### Al4SbAsP2 (Pmm2): setting the mean nearest-neighbour distance by pressure

We look for the pressure that brings the mean nearest-neighbour distance of Al4SbAsP2 (Pmm2) to 2.397 Å (tolerance 0.004 Å), calculating with revTPSS in VASP. Runs are only possible at the settings 0, 2, 4 and 8 GPa.

The search begins at 8 GPa, with a result of 2.366 Å.

So far the result is too low. It is known that pressure usually brings the atoms closer together, so 2 GPa is the next setting to try. It gives 2.417 Å.

The last two runs, joined by a straight line, point to about 4.4 GPa. The closest setting we can use is 4 GPa, giving 2.399 Å.

With this result inside the tolerance, the search is complete.